## Search among crystals of two elements for a target density

A search was made among 12 crystals of two elements for a density of 14.9 g/cm³, within 0.2 g/cm³, with each candidate calculated in turn using LDA in GPAW 26.7.0.

The table below gives the known mean atomic mass of each candidate.

```json
[
  {"candidate": "HgTe", "structure": "P3_121", "mean atomic mass (u)": 164.1},
  {"candidate": "FeRh", "structure": "Cmmm", "mean atomic mass (u)": 79.4},
  {"candidate": "CoGe", "structure": "P2_13", "mean atomic mass (u)": 65.8},
  {"candidate": "Al3Si2", "structure": "Immm", "mean atomic mass (u)": 27.4},
  {"candidate": "LaB6", "structure": "Pm-3m", "mean atomic mass (u)": 29.1},
  {"candidate": "YPt2", "structure": "cubic Laves", "mean atomic mass (u)": 159.7},
  {"candidate": "PtP2", "structure": "Pa-3", "mean atomic mass (u)": 85.7},
  {"candidate": "NbO2", "structure": "I4_1/amd", "mean atomic mass (u)": 41.6},
  {"candidate": "Ge2Sn", "structure": "I4_1/amd", "mean atomic mass (u)": 88.0},
  {"candidate": "NbN", "structure": "NiAs type", "mean atomic mass (u)": 53.5},
  {"candidate": "ZnS", "structure": "zinc blende", "mean atomic mass (u)": 48.7},
  {"candidate": "TeSe5", "structure": "P1", "mean atomic mass (u)": 87.1}
]
```

Earlier results for crystals of two elements showed that those with a higher mean atomic mass mostly had a higher density, and this guided the choice of candidates.

The search began with PtP2, which gave a density of 9.4 g/cm³. To raise the result, a candidate with a higher mean atomic mass was selected, namely YPt2 (159.7 u). It gave 14.9 g/cm³. At 14.9 g/cm³, the result for YPt2 met the target of 14.9 g/cm³. In total, two runs had been made.